Among 11 crystals of two elements, I look for an effective electron mass of 1.2 mₑ within 0.1 mₑ. Each candidate is calculated in turn with PBE in VASP 6.6.1.

Earlier calculations give the band gap for each candidate, as summarised below.

```
candidate     structure  band gap (eV)
GeS2             P6_222          0.807
Ta2S5              Pbam          0.538
Ta2O5                Cm          3.043
Rb2S       antifluorite          1.961
Ta2O5              Pbam          2.949
CO2              P6_222          6.041
Si9Ge5              R3m          0.477
SiO2           P4_12_12          5.504
CaTe          rock salt          1.559
CaS           rock salt          2.382
In2O3              Pbca          0.856
```

Among crystals of two elements, a larger band gap has mostly gone with a larger effective electron mass in earlier results, and I rely on this to choose among the candidates.

1. For the first candidate, SiO2, the calculation gives 0.5 mₑ.
2. Since the value is too low, the next candidate should have a larger band gap. I take CO2 (6.041 eV), which yields 1.2 mₑ.

This crystal matches the target of 1.2 mₑ within the tolerance, so it is the one I was looking for. The search took two runs.